Among 11 crystals of space group I-4, we look for one with a basal-plane lattice thermal conductivity at 300 K of 58.8 W/(m K), to within 3.0 W/(m K). Each candidate is calculated in turn, with PET-OMAD-S in UPET.

The table lists the transverse speed of sound of each candidate, as known from earlier calculations.

| candidate | transverse speed of sound (km/s) |
|---|---|
| BNO4 | 5.904 |
| BPO4 | 4.676 |
| Si9Ge | 4.312 |
| BAsO4 | 3.513 |
| GaInB2N4 | 4.831 |
| Si9C | 5.102 |
| BPSe4 | 1.960 |
| Si9Sn | 3.891 |
| MgAl2GeN4 | 5.054 |
| ZnAg2GeTe4 | 1.650 |
| BPS4 | 3.516 |

Earlier results for crystals of space group I-4 show that those with a higher transverse speed of sound mostly have a higher basal-plane lattice thermal conductivity at 300 K. We use this to guide the choice.

First up is BAsO4, with a basal-plane lattice thermal conductivity at 300 K of 47.0 W/(m K).

The value is too low. Going to a higher transverse speed of sound, the next candidate is Si9Sn at 3.891 km/s, giving 23.3 W/(m K).

Si9Sn does not follow the rule of thumb, as its result lies further from the target. So the transverse speed of sound alone does not settle it, and we continue. Since the result is below the target, we pick BNO4, with a higher transverse speed of sound of 5.904 km/s. Result: 75.9 W/(m K).

Drawing a straight line through the two latest results, we expect the target near a transverse speed of sound of 5.250 km/s. We take Si9C (5.102 km/s) and get 58.6 W/(m K).

Close enough to 58.8 W/(m K). This crystal is the one we were after.